The isotopically pure lattice thermal conductivity at 300 K of SiC (zinc blende) was to be brought to 552.7 W/(m K), within 0.7 W/(m K), by choice of the shear strain between [001] and [110]. The runs used PET-OMAD-S in UPET. Only the settings 0, +1.8, +3.6 and +5.4 % were available for the runs.

The run at +1.8 % came first and gave 551.3 W/(m K).
Too low so far. One run alone could not show the direction, and a second was made at +3.6 %, with 544.6 W/(m K).
The last step had gone the wrong way, so the next run was made on the other side, at 0 %. It gave 553.0 W/(m K).
This was close enough to 552.7 W/(m K), and the search was closed after three runs.
By interpolation, 552.7 W/(m K) itself corresponded to about +0.32 %.